Determination of the biaxial strain in the (001) plane that sets the band gap of TaTlO4 (Cmc2_1)

To find the biaxial strain in the (001) plane giving TaTlO4 (Cmc2_1) a band gap of 0.74 eV (tolerance 0.02 eV), a series of PBE calculations was run in ABINIT. Only the settings -1.6, -0.8, 0, +0.8 and +1.6 % can be run.

The search starts at 0 %, with a result of 0.82 eV. The value is too high, and the direction of change is not yet known, so a second run is made at +1.6 %, giving 0.66 eV. The linear estimate is +0.80 %. The next run is therefore at +0.8 %, and it gives 0.74 eV. This is within the tolerance, and the search ends.